Which pressure brings the change in volume per atom of TiWO5 (I4mm) to -2.549 %, within 0.500 %? Calculations with r2SCAN in GPAW 26.7.0 can answer this. Please keep in mind that only 4, 8, 12 and 16 GPa can be computed. Intermediate settings are not accessible.

At 8 GPa, the calculation gives -5.596 %. That is too low, and a single run does not show which way to go, so the next run was at 12 GPa. It gave -8.499 %. A straight line through the last two runs reaches the target at about 3.8 GPa. The nearest available setting is 4 GPa, which gave -2.860 %. This agrees with -2.549 % within the tolerance, so no further runs are needed.